Among 9 crystals of four elements, I searched for the one whose shear modulus is 46.32 GPa, with a tolerance of 4.00 GPa. I calculated the shear modulus for each candidate in turn using PET-MAD-S 1.6 in UPET 0.3.1.

I started from earlier calculations of the mean nearest-neighbour distance, which I collected for all candidates in this table:

```
candidate    structure  mean nearest-neighbour distance (Å)
AlAgB4C4          P2/m                               1.6848
Ag3Bi2PSe6       P-3m1                               2.8308
AlInSbP             Cm                               2.5071
Ba4CdHgSn2        R-3m                               3.6418
Al12SbAsP10       Amm2                               2.3853
CsTiTlF6          P3m1                               2.1371
Ti2Ta2CN3         Pmm2                               2.1340
WMoSbP3             Cm                               2.4010
Si5Ge5SnC           Pm                               2.2612
```

For crystals of four elements, earlier results suggest that the shear modulus is mostly lower when the mean nearest-neighbour distance is larger. I used this rule to pick candidates. The search started with Ag3Bi2PSe6, whose shear modulus turned out to be 21.61 GPa. To bring the result up, I went to AlInSbP, which has a smaller mean nearest-neighbour distance (2.5071 Å). Its result was 28.79 GPa. Using the last two results for a linear estimate, I expected the target at a mean nearest-neighbour distance of about 1.7168 Å. Among the remaining crystals, AlAgB4C4 with 1.6848 Å was the nearest, and its result was 76.45 GPa. From a linear estimate based on the last two results, the target should lie near a mean nearest-neighbour distance of 2.2046 Å. The closest remaining candidate was Si5Ge5SnC, at 2.2612 Å, which gave 47.87 GPa. That meets the target of 46.32 GPa within the tolerance, so this is the crystal I wanted, found after four runs.